The aim is to find, among 13 crystals that contain copper, one whose formation energy equals -1.74 eV/atom within 0.03 eV/atom. Candidates are calculated one at a time with PBE, using GPAW. The candidates and their known mean atomic mass are as follows.

```
candidate,mean atomic mass (u)
InCuO (Cmme),65
In2Cu (I4/mmm),98
ScInCu2O4 (P312),44
AlCuPt2 (P4/mmm),120
CuSnPF (P4/mmm),58
AlCuPbAs2 (Pmmm),90
LaCeNi5Cu5 (Amm2),74
AlCu2Pt (Cmmm),87
TiCu2W (Pmm2),90
Mg2Cu3Au (R-3m),73
Cu4SnSb10 (R3m),106
GaCuAsCl (Cc),61
Cu4SbAs (P4mm),75
```

Among crystals that contain copper, a higher mean atomic mass mostly goes with a higher formation energy, according to earlier results. The search uses this trend. As the first candidate, In2Cu has a formation energy of 0.09 eV/atom. To lower the result, we select ScInCu2O4, with a lower mean atomic mass of 44 u. Its value is -1.72 eV/atom. This matches the target of -1.74 eV/atom, so the search ends with this crystal.